This memo records a search among 11 crystals that contain barium for a band gap of 3.620 eV within 0.200 eV, calculating one candidate at a time with HISS in the unnamed plane-wave code. For each candidate, mean nearest-neighbour distance is already available from earlier calculations:

| candidate | structure | mean nearest-neighbour distance (Å) |
|---|---|---|
| BaTiS3 | P4mm | 2.508 |
| BaCaTi2O6 | Pmm2 | 2.013 |
| BaTi2PbO6 | Pmm2 | 2.006 |
| BaTiO3 | R3m | 2.035 |
| Ba2HfTiO6 | P4/mmm | 2.161 |
| BaTiO3 | cubic perovskite | 2.146 |
| Ba3TiTa2O9 | P-3m1 | 2.173 |
| BaTiO3 | P4mm | 2.066 |
| Ba2CaTi4PbO12 | Fmm2 | 2.006 |
| BaPb5 | P6/mmm | 3.325 |
| BaSn5 | P6/mmm | 3.147 |

Among crystals that contain barium, mean nearest-neighbour distance and band gap mostly move in opposite directions in earlier results: a larger mean nearest-neighbour distance goes with a smaller band gap. The search uses this.

1. The search starts with BaTiS3, which gives 0.705 eV.
2. To raise the value, a crystal with a smaller mean nearest-neighbour distance is taken: BaTi2PbO6, at 2.006 Å. Its result is 3.732 eV.

This crystal is the one sought. The search is complete.